The task: find one of 14 crystals that contain sodium whose bulk modulus is 40 GPa, within 6 GPa. We calculate candidates one by one with SevenNet-0+D3(BJ) in SevenNet.

Earlier calculations give the formation energy of each candidate. The table lists them.

```
candidate            formation energy (eV/atom)
Na2Sr6BiSbO12 (R-3)                       −2.39
Na2TaNbO6 (R3)                            −2.61
NaHf2BiO6 (P4/mmm)                        −2.69
KNa4AgSb2 (R-3m)                          −0.40
NaLiTa2O6 (R3)                            −2.75
NaScTi2O6 (Fm-3m)                         −2.80
KNaNb2O6 (R3)                             −2.47
K3NaS2O8 (P-3m1)                          −2.02
Na3AlGeSe (Ima2)                          −0.51
NaMgHI2 (P2/m)                            −1.01
CsNaF2 (R-3m)                             −2.64
NaTa3O8 (Pmmn)                            −2.77
NaPH4O5 (P2_1/m)                          −1.69
KNa4LiSb2 (R-3m)                          −0.43
```

For crystals that contain sodium, earlier results link the two properties: when the formation energy is higher, the bulk modulus is mostly lower. We choose candidates with this in mind. Candidate one is Na3AlGeSe. The calculation gives 22 GPa. This is too low. So we pick a crystal with a lower formation energy: NaPH4O5, with −1.69 eV/atom. It gives 38 GPa. That matches the target of 40 GPa, and we stop here after two runs.